**Search over share of Al replaced by In for a specified mean nearest-neighbour distance of Al2HgTe4 (I-4)**

The task is to find the share of Al replaced by In at which the mean nearest-neighbour distance of Al2HgTe4 (I-4) reaches 2.6511 Å, to within 0.0070 Å. Calculations with PBEsol+D3 in SIESTA are used to answer it. Only the settings 0, 25, 50, 75 and 100 % are available for calculation.

The first run, at 100 %, gives 2.8054 Å. Because the first setting was at the edge of the range and its value was too high, the remaining settings all lie in one direction. 75 % follows and returns 2.7468 Å.

The last two runs, joined by a straight line, point to about 34 %. The run at 25 %, the nearest available, gives 2.6734 Å. A straight line through the last two runs suggests 10 %. The nearest setting that can be used is 0 %, giving 2.6560 Å. That is close enough to the target, and the search stops at this point.

A complete record of the runs, in order of execution, is given in the table below.

```
share replaced (%),mean nearest-neighbour distance (Å)
100,2.8054
75,2.7468
25,2.6734
0,2.6560
```